This part records a search among 12 crystals of space group Cm for a minimum direct gap of 3.43 eV, within 0.07 eV. Each candidate was calculated on its own with PBE0@PBE in GPAW 26.7.0. The structures used here had already been relaxed with PBE+D3(BJ). The table below gives the known mean atomic mass of every candidate.

| candidate | mean atomic mass (u) |
|---|---|
| WMoO4 | 57.3 |
| Hf4Se3S5 | 92.6 |
| In2Sb2Te3S3 | 95.2 |
| Sn4Se3S5 | 72.7 |
| Mo2SeS3 | 61.2 |
| Bi2Sb2Te4SeS | 128.3 |
| ZrHf3Se2S6 | 81.4 |
| WMo2S6 | 63.1 |
| Al2BAsN4 | 24.5 |
| Ga3TeSe2 | 82.5 |
| W2SeS3 | 90.5 |
| HfSeS | 96.5 |

I chose candidates using a trend from earlier results for crystals of space group Cm. Within this group, a higher mean atomic mass is mostly accompanied by a smaller minimum direct gap. For the first candidate, Mo2SeS3, I obtained 2.59 eV. Too low. I picked Al2BAsN4 next, with a lower mean atomic mass of 24.5 u, and obtained 3.47 eV. Since this result is within the tolerance, I stopped here. This is the crystal the search was for.